The question is which of 15 crystals with the Heusler structure reaches a mean nearest-neighbour distance of 2.6587 Å, with a tolerance of 0.0200 Å. Candidates are calculated individually with PBEsol in VASP.

For each candidate, the mean atomic mass is available in advance:

| candidate | mean atomic mass (u) |
|---|---|
| Li2AgSn | 60 |
| MgScAu2 | 116 |
| Ni2AuSn | 108 |
| AlNiRu2 | 72 |
| Zn2AuPd | 109 |
| Al2CoRu | 53 |
| LiNi2Ge | 49 |
| GaNi2Cu | 63 |
| Al2PtIr | 110 |
| Al2NiMo | 52 |
| Li2CdPb | 83 |
| MnW2Si | 113 |
| MgIr2Si | 109 |
| RuWSi2 | 85 |
| MgZnCu2 | 54 |

The choice is guided by earlier results for crystals with the Heusler structure: a larger mean nearest-neighbour distance is mostly found where the mean atomic mass is higher.

For the first candidate, Al2NiMo, the mean nearest-neighbour distance comes out as 2.5890 Å. To bring the value up, GaNi2Cu is calculated next, with a higher mean atomic mass of 63 u. It yields 2.4459 Å. The rule of thumb fails for GaNi2Cu, whose result lies further from the target. The mean atomic mass is thus not decisive on its own, and further candidates are calculated. Since the value is below the target, a crystal with a higher mean atomic mass is chosen next. This is Ni2AuSn (108 u), which gives 2.6434 Å. The result matches the target of 2.6587 Å within the tolerance, so this crystal is the one sought.